## In search of the right pressure: the mean nearest-neighbour distance of CsGaSeO (Pmm2)

Using PBEsol in VASP, I looked for the pressure at which the mean nearest-neighbour distance of CsGaSeO (Pmm2) equals 2.269 Å to within 0.001 Å. The settings available to me were limited to 0, 0.5, 1 and 1.5 GPa.

At 0 GPa, the result is 2.287 Å.
So far the value was too high. It is well established that pressure usually brings the atoms closer together, so the next setting to try was 1 GPa, and it gave 2.275 Å.
Drawing a straight line through the last two results, I expect the target near 1.50 GPa. I ran the closest available setting, 1.5 GPa, and got 2.269 Å.
This is within the tolerance, so the search is over.